It is asked which of 8 crystals of four elements has a formation energy of -0.79 eV/atom, within 0.10 eV/atom. The formation energy is calculated with r2SCAN in VASP for one candidate at a time. From earlier calculations, the mean nearest-neighbour distance is known for each of the candidates. The table below gives these values.

| candidate | structure | mean nearest-neighbour distance (Å) |
|---|---|---|
| BaSrHf2O6 | Imm2 | 2.19 |
| Hf4Ta2NbC7 | C2/m | 2.26 |
| HfNbCr2Mo4 | P4/mmm | 2.70 |
| ZrHfSi2O8 | Imm2 | 1.80 |
| SrGe2PbO6 | R-3m | 2.07 |
| Al2Ga2InSb5 | R3m | 2.68 |
| K2AgSbS4 | Fddd | 2.63 |
| ScAl2BiO6 | P-3m1 | 1.94 |

The choice is guided by a trend seen in earlier results for crystals of four elements: among them, a larger mean nearest-neighbour distance mostly goes with a higher formation energy.

1. A value of -1.02 eV/atom results for Hf4Ta2NbC7, the first candidate.
2. This result is too low, so a crystal with a larger mean nearest-neighbour distance is taken next: K2AgSbS4, with a mean nearest-neighbour distance of 2.63 Å. It gives -0.74 eV/atom.

This crystal is therefore the one that was sought, and the search ends.